The task: find the uniaxial strain along x at which MoSi2 (I4/mmm) has a pressure of 3.6 GPa, within 0.5 GPa. We use LDA in the unnamed code for each run. Only a fixed set of settings can be run: -3, -2.5, -2, -1.5, -1, +0.5, +1, +1.5, +2, +2.5 and +3 %.

Our first setting is +1.5 %. It gives -3.1 GPa. The last value was too low. Since stretching a crystal lowers the pressure in it, the right move is toward +0.5 %. The result there is -1.1 GPa.

Using a straight line through the last two runs, we expect the target near -1.85 %. The closest setting is -2 %, and it gives 4.6 GPa. Draw a straight line through the last two results. It hits the target near -1.56 %. We run at -1.5 %, the closest setting we have, and get 3.4 GPa. At -1.5 %, the value is 3.4 GPa. That meets the target of 3.6 GPa. It took four runs.

The table below lists all of these runs, in the order they were made.

```
strain (%)  pressure (GPa)
1.5                   -3.1
0.5                   -1.1
-2                     4.6
-1.5                   3.4
```